This search uses PBEsol in VASP to find the pressure at which CaS (rock salt) reaches a lattice parameter a of 5.533 Å within 0.005 Å. The available settings are 0, 1, 2 and 4 GPa. Any answer therefore has to be one of these values.

To start, we try 0 GPa, which gives 5.639 Å. The result so far is too high. Since pressure usually shortens the lattice parameters, the next setting should lie on the side that corrects this, so we ran 2 GPa, which gave 5.582 Å. Assuming the result changes linearly through the last two runs, the target lies at about 3.7 GPa. Using the nearest possible setting, 4 GPa, we obtain 5.531 Å. That is close enough to the target of 5.533 Å, and no further runs were needed. In total the search took three runs.